At which biaxial strain in the (001) plane does the band gap of ZrHfO4 (Pc) reach 3.988 eV, within 0.007 eV? Calculations with vdW-DF in SIESTA are used to answer this question. Calculations are available only at the following settings: -2.4, -1.6, -0.8 and 0 %.

An initial run is made at 0 %, and it gives 3.849 eV.

The search began at the very edge of the available settings, and that first result fell short. The next step was therefore -1.6 %, and it produced 3.956 eV.

Drawing a straight line through the last two points places the target near -2.08 %. The run is made at -2.4 %, the nearest possible setting, and returns 3.988 eV.

The result falls within the tolerance, which concludes the search.